Which of 12 films that contain tantalum has a density of states near the Fermi level of 0.54 states/eV per atom, within 0.03 states/eV per atom? I calculate the density of states near the Fermi level with PBEsol in Quantum ESPRESSO, one candidate at a time.

For each candidate, the mean nearest-neighbour distance is available from earlier calculations:

```
candidate         crystal structure                    film  mean nearest-neighbour distance (Å)
Ta2Nb2CN3(10-10)                  –  10 Å, C at the surface                               2.1615
HfTa2V2C5(010)                 Immm                   4.4 Å                               2.0897
Zr4TaC5(110)                 I4/mmm                   4.6 Å                               2.1954
HfTa2Si6(001)                  C222                   6.6 Å                               2.5774
TaAlRu2(110)                Heusler                   8.7 Å                               2.5733
Ta5NbC3N3(010)                 Amm2                   9.1 Å                               2.0508
TiTaC2(110)                  P4/mmm                   8.8 Å                               2.1179
Ta3V2C5(001)                   Immm                   7.7 Å                               2.1156
Ti2TaAl3(110)                  Pmmm                   6.9 Å                               2.7317
Ta2Mo5(101)                  I4/mmm                   9.4 Å                               2.6226
TiTa2C3(10-10)                P-3m1                  10.8 Å                               2.0736
Ta2CN(11-20)                   P3m1                   9.7 Å                               2.0171
```

I chose candidates with this in mind: among films that contain tantalum, earlier results show that the density of states near the Fermi level is mostly higher where the mean nearest-neighbour distance is larger.

I start with Ti2TaAl3(110), whose density of states near the Fermi level comes out at 1.02 states/eV per atom.

The result is too high. I move to a smaller mean nearest-neighbour distance and try Zr4TaC5(110) (2.1954 Å), which gives 0.26 states/eV per atom.

That is too low, so I take a crystal with a larger mean nearest-neighbour distance next: HfTa2Si6(001), with 2.5774 Å. It gives 0.90 states/eV per atom.

Too high, so next comes TaAlRu2(110) with a smaller mean nearest-neighbour distance of 2.5733 Å, giving 0.55 states/eV per atom.

It matches the target of 0.54 states/eV per atom, so the search ends with this crystal.